Target: a minimum direct gap of 1.30 eV, within 0.10 eV. Candidates: 11 crystals of three elements. Method: LAK in VASP, one candidate per run. The calculations were performed on structures previously relaxed with LDA.

The table below gives the mean atomic mass for each candidate.

| candidate | mean atomic mass (u) |
|---|---|
| LaAlO3 (R-3c) | 42.78 |
| CaZrO3 (P3m1) | 35.86 |
| Ga7InN8 (P3m1) | 44.68 |
| Zn5HgTe6 (P3m1) | 107.76 |
| GaInSe3 (Cm) | 84.29 |
| AlGa3Sb4 (R3m) | 90.40 |
| Cs2GeCl6 (Fm-3m) | 61.24 |
| PbClF (P4/nmm) | 87.22 |
| GaAlN2 (P3m1) | 31.18 |
| GaInAs2 (R3m) | 83.60 |
| KNa5S6 (Amm2) | 28.87 |

Earlier results show that minimum direct gaps of crystals of three elements mostly fall as their mean atomic masses rise. The choice of candidates follows this.

Starting with CaZrO3, the result is 4.31 eV.

Since the value is above the target, PbClF is chosen next for its higher mean atomic mass of 87.22 u. It yields 4.22 eV.

Too high. Moving to a higher mean atomic mass, the next run is Zn5HgTe6 (mean atomic mass 107.76 u), with a result of 1.35 eV.

This is the required crystal. The search is complete after three runs.